This search covers 11 crystals of two elements. It seeks a longitudinal speed of sound of 2.9 km/s (tolerance 0.3 km/s) and calculates it with PBE in VASP 6.6.1 for one candidate at a time.

The volume per atom of each candidate, known from earlier calculations:

\begin{tabular}{lr}
\hline
candidate & volume per atom (Å³) \\
\hline
EuSe (rock salt) & 28.3 \\
BaS (rock salt) & 33.6 \\
FeSe (wurtzite) & 22.0 \\
RbF (rock salt) & 23.7 \\
Li2O (antifluorite) & 8.2 \\
MgTe2 (Pa-3) & 29.9 \\
TiN (rock salt) & 9.6 \\
Na3P (P6\_3/mmc) & 23.6 \\
SrCl2 (Pnnm) & 34.2 \\
BaI2 (fluorite) & 48.4 \\
CdTe (wurtzite) & 36.3 \\
\hline
\end{tabular}

Earlier results for crystals of two elements show that those with a larger volume per atom mostly have a lower longitudinal speed of sound. This guides the choice here.

1. Calculated first, MgTe2 has a longitudinal speed of sound of 3.6 km/s.
2. Too high. Next comes BaS, with a larger volume per atom of 33.6 Å³, giving 4.2 km/s.
3. This runs against the rule of thumb: BaS lands further from the target. Volume per atom is not the only factor. Being above the target, this result points to a crystal with a larger volume per atom. CdTe, whose volume per atom is 36.3 Å³, gives 3.1 km/s.

This is the crystal the search was for, and no further candidate is checked.